Selecting among crystals that contain gallium by band gap

Among 10 crystals that contain gallium, one with a band gap of 1.5 eV is wanted, to within 0.2 eV. The band gap is obtained for each candidate in turn with HSE06, using the unnamed plane-wave code. Each structure had first been relaxed with PBEsol.

The search is guided by the mean atomic mass, known for all candidates and given below.

| candidate | structure | mean atomic mass (u) |
|---|---|---|
| InGaZnO4 | R3m | 45 |
| AlGa3Sb2As2 | Cm | 79 |
| Ga2In4Sb5P | P3m1 | 103 |
| Ga2CoNi | P4/mmm | 64 |
| GaIn3P4 | Amm2 | 67 |
| GaIn4As5 | R3m | 90 |
| LiGaO2 | P4_12_12 | 27 |
| Al2GaN3 | P6_3mc | 28 |
| GaCuTeSe | I2_12_12_1 | 85 |
| AlGa4SbAs2P2 | Cm | 64 |

The choice is guided by earlier results for crystals that contain gallium: within that group, those with a higher mean atomic mass mostly show a smaller band gap. The first calculation, for LiGaO2, yields 5.1 eV. Too high, so the search moves to a higher mean atomic mass. GaCuTeSe, at 85 u, yields 1.2 eV. A straight line through the last two results puts the target at a mean atomic mass of about 81 u. Of the candidates left, AlGa3Sb2As2 comes closest (79 u), and it gives 1.0 eV. This goes against the rule of thumb: AlGa3Sb2As2 lies further from the target, showing that mean atomic mass is not the whole story. The search goes on. Since the result falls short of the target, GaIn3P4 is chosen next for its lower mean atomic mass of 67 u. Its value is 1.4 eV. The crystal sought has therefore been found, after four runs.